## Finding a chosen formation energy among crystals of space group Immm

The aim is to find, among 11 crystals of space group Immm, a crystal whose formation energy is -2.93 eV/atom, to within 0.10 eV/atom. Candidates are calculated one after the other using RPA@r2SCAN in VASP. The structures used here come from an earlier relaxation with r2SCAN.

Each candidate's mean atomic mass is already available, as listed here.

```
candidate  mean atomic mass (u)
TaAl2N3O                  41.85
Ba2SrCaO8                 44.20
ScAl2N3                   23.49
HfSi3O8                   32.56
VPd2                      87.93
Sc2TaN3O                  46.98
La2TaN3O                  73.83
BaSr3O8                   44.02
VNi2                      56.11
SrCa2O3                   35.96
VPt2                     147.03
```

Among crystals of space group Immm, a higher mean atomic mass has mostly gone with a higher formation energy in earlier results. That is a useful guide for picking the next candidate. A first calculation for La2TaN3O yields a formation energy of -1.86 eV/atom. That is too high, so the next candidate has a lower mean atomic mass: SrCa2O3, with 35.96 u. It gives -2.93 eV/atom. This crystal is within the tolerance, and the search is complete.